A screen of crystals that contain titanium for a chosen bulk modulus

The task: find, among 10 crystals that contain titanium, one with a bulk modulus of 189 GPa, to within 4 GPa. Each candidate is calculated separately with RPBE in SIESTA 5.4.2. Here is the volume per atom for each candidate, taken from earlier calculations.

| candidate | structure | volume per atom (Å³) |
|---|---|---|
| TiAlRu2 | Heusler | 14.4 |
| TiO2 | Fd-3m | 25.0 |
| TiMoN2 | P-3m1 | 10.1 |
| TiCdSO2 | P4/mmm | 15.3 |
| BaSrHfTiO6 | F-43m | 13.9 |
| TiNbCl6 | Fm-3m | 28.7 |
| Ti2SiGe | C2/m | 16.0 |
| TiC | zinc blende | 13.5 |
| TiC | P6_3/mmc | 12.4 |
| SrTiO3 | cubic perovskite | 12.5 |

Earlier results for crystals that contain titanium give a useful rule. A larger volume per atom mostly comes with a lower bulk modulus. So the volume per atom guides the choice.

The first candidate is Ti2SiGe. Its bulk modulus comes out at 114 GPa. Too low. We move to a smaller volume per atom and pick TiMoN2, whose volume per atom is 10.1 Å³. This gives 293 GPa. From a straight line through the two most recent points, a volume per atom of about 13.5 Å³ is expected to meet the target. Among those left, TiC (zinc blende) (13.5 Å³) is nearest, and its result is 162 GPa. A straight line through the last two results reaches the target at a volume per atom near 12.8 Å³. The closest candidate still left is SrTiO3 (12.5 Å³), which gives 151 GPa. The result for SrTiO3 moved away from the target. This goes against the rule of thumb. So volume per atom is not all that counts. The search goes on. Since the result is too low, we choose a crystal with a smaller volume per atom. This is TiC (P6_3/mmc), at 12.4 Å³. Its result is 186 GPa. This is the crystal we wanted. It took five runs.